We sought the pressure at which the lattice parameter b of Hf2Ti3SiCN3 (Imm2) reaches 4.430 Å, within 0.001 Å, using PBE calculations in CP2K. Runs can be carried out only at 0, 1.5, 3, 4.5 and 6 GPa, with no intermediate settings.

At 0 GPa, the initial run returns 4.444 Å. So far the value is too high. It is known that pressure usually shortens the lattice parameters, and the search therefore continues with 3 GPa, for which we obtain 4.434 Å.

From a straight line through the last two points, the target should lie at roughly 4.2 GPa. The run at 4.5 GPa, the nearest setting available, yields 4.430 Å. The result lies close enough to 4.430 Å to fall within the tolerance, and no further runs are needed.